At which biaxial strain in the (100) plane does the density of PtW (Pmma) reach 21.828 g/cm³, within 0.050 g/cm³? We answer this with LDA calculations in VASP. The available settings are -3, -2, -1 and 0 %. Runs at any other setting are not possible.

The first setting is 0 %. It gives 21.213 g/cm³.
The last run gives a value that is too low. The next setting follows from the fact that stretching a crystal usually lowers its density. It is -2 %, and it gives 21.822 g/cm³.
This meets the target. The search is over after two runs.